Screening crystals of three elements for a given maximum zone-centre phonon frequency without LO shift

Here we search 9 crystals of three elements for a maximum zone-centre phonon frequency without LO shift of 600.2 cm⁻¹, allowing 20.0 cm⁻¹. The calculations use r2SCAN in VASP 6.6.1 and treat one candidate at a time. Earlier calculations provide the mean nearest-neighbour distance of every candidate, which we collect here.

```
candidate,structure,mean nearest-neighbour distance (Å)
RuSbAs,Pmn2_1,2.528
YScN2,I4_1/amd,2.290
HfGeO4,P-4m2,1.931
AgBO2,I-42d,1.727
Cd5Se2S3,R3m,2.568
GaAgO2,P6_3/mmc,2.023
MoSiC2,P-4m2,1.940
LuNi2Si2,I4/mmm,2.417
AlBSb2,R3m,2.398
```

The choice is guided by what earlier results show for crystals of three elements. Within this group, a larger mean nearest-neighbour distance mostly comes with a lower maximum zone-centre phonon frequency without LO shift.

For RuSbAs, the first crystal we calculate, the maximum zone-centre phonon frequency without LO shift is 280.4 cm⁻¹.

Since the value is too low, the next candidate should have a smaller mean nearest-neighbour distance. We take GaAgO2, with 2.023 Å, which gives 697.1 cm⁻¹.

That lies above the target, so we look for a larger mean nearest-neighbour distance. The choice is YScN2, whose mean nearest-neighbour distance is 2.290 Å, and the result is 494.7 cm⁻¹.

At this point the search has found no crystal that fits. The wanted mean nearest-neighbour distance should lie between 2.023 Å and 2.290 Å, as the results and the guiding rule indicate, and no candidate left to try lies in that range. Across three runs, the closest value was 697.1 cm⁻¹, for GaAgO2.